## Finding a target formation energy among crystals of space group P31m that contain nitrogen

To find which of 11 crystals of space group P31m that contain nitrogen reaches a formation energy of −0.6243 eV/atom within 0.0300 eV/atom, the formation energy is calculated for one candidate after another with LDA in CP2K. The mean nearest-neighbour distance of each candidate is known from previous calculations:

| candidate | mean nearest-neighbour distance (Å) |
|---|---|
| In6As5N | 2.4183 |
| Al6AsP2N3 | 2.0143 |
| Al5GaN6 | 1.8775 |
| AlGa5N6 | 1.9105 |
| Al6As3P2N | 2.1820 |
| Al2Ga3InP3N3 | 2.0646 |
| Al6As3PN2 | 2.1052 |
| Al2InB3N6 | 1.6528 |
| Al2Ga3InAs3N3 | 2.0857 |
| AlGa2In9N12 | 2.0482 |
| Al2Ga3InSb3N3 | 2.1604 |

Among crystals of space group P31m that contain nitrogen, a larger mean nearest-neighbour distance mostly goes with a higher formation energy, according to earlier results. The search uses this. The first candidate is Al2InB3N6, with a calculated formation energy of −0.9344 eV/atom. The result falls short of the target. Next is a crystal with a larger mean nearest-neighbour distance, Al5GaN6 (1.8775 Å), which gives −1.6204 eV/atom. With Al5GaN6, the result went the wrong way, so the mean nearest-neighbour distance is not all that counts. The search goes on from here. To bring the value up, In6As5N is taken next, with a larger mean nearest-neighbour distance of 2.4183 Å. It gives −0.1557 eV/atom. From the last two points, a linear estimate points to a mean nearest-neighbour distance of roughly 2.2453 Å. Al6As3P2N, with 2.1820 Å, is the nearest candidate left. Its result is −0.6400 eV/atom. It matches the target of −0.6243 eV/atom. Search complete after four runs.